The task is to set the strain along [11-20] under uniaxial stress so that the transverse strain of In3SbAs2 (P3m1) is -0.231 %, give or take 0.040 %. We use PET-OMat-S calculations in UPET 0.3.1. The runs are limited to -1.5, -0.75, +0.75 and +1.5 %.

At +1.5 %, the first run gives -0.428 %. It is known that a crystal that is stretched in one direction usually shrinks across it. The current value is too low, so the next setting was -0.75 %. This run gave 0.209 %.

A straight line through the last two runs reaches the target at about +0.80 %. The nearest setting we can use is +0.75 %. It gives -0.216 %. This is within the tolerance of the target, so the search ends.